The task is to find the pressure at which Ta5NbC6 (P-6) has a lattice parameter c of 6.036 Å, to within 0.003 Å. Calculations with MACE-MPA-0, performed in MACE, provide the answer. Calculations can be carried out only at the following settings: 0, 1.5, 3 and 6 GPa.

At 0 GPa, the calculation yields 6.055 Å. It is known that pressure usually shortens the lattice parameters. With the present value too high, the search therefore continues with 1.5 GPa, and the result is 6.048 Å. A straight line through the last two runs reaches the target at about 4.1 GPa. The nearest available setting is 3 GPa, which gives 6.042 Å. The value moved toward the target without reaching it. Continuing in the same direction, 6 GPa gives 6.028 Å. No available setting meets the tolerance. The target of 6.036 Å falls between the results for the neighbouring settings 3 GPa and 6 GPa, and the closest result is that of 3 GPa, namely 6.042 Å. Linear interpolation between the two places the target at about 4.3 GPa.